Which of 9 crystals that contain magnesium has a maximum zone-centre phonon frequency without LO shift of 334.09 cm⁻¹, within 10.00 cm⁻¹? To answer this, the maximum zone-centre phonon frequency without LO shift is computed with PBEsol, using GPAW, for one candidate at a time.

Values of the bulk modulus for the candidates are known from earlier calculations and are collected below.

| candidate | structure | bulk modulus (GPa) |
|---|---|---|
| MgSe | zinc blende | 47.98 |
| MgZnSe2 | R3m | 54.81 |
| MgF2 | rutile | 99.67 |
| Li2MgCd | F-43m | 32.85 |
| KMgF3 | cubic perovskite | 73.46 |
| MgAl2Se4 | I-42m | 38.62 |
| YMg | CsCl type | 43.54 |
| MgTiO3 | cubic perovskite | 194.40 |
| BaMg2As2 | P-3m1 | 48.92 |

Earlier results for crystals that contain magnesium show that those with a higher bulk modulus mostly have a higher maximum zone-centre phonon frequency without LO shift. This guides the choice of candidates.

The first candidate is MgTiO3, whose maximum zone-centre phonon frequency without LO shift comes out as 641.93 cm⁻¹. The value exceeds the target. The next choice is MgF2, which has a lower bulk modulus of 99.67 GPa, and the calculation gives 505.00 cm⁻¹. Because the last result is too high, the search moves to a crystal with a lower bulk modulus, namely MgAl2Se4 (38.62 GPa). The result is 412.52 cm⁻¹. This is too high, so the next candidate should have a lower bulk modulus: Li2MgCd, with 32.85 GPa. It gives 336.35 cm⁻¹. This is close enough to the target of 334.09 cm⁻¹, and the search among the crystals ends here.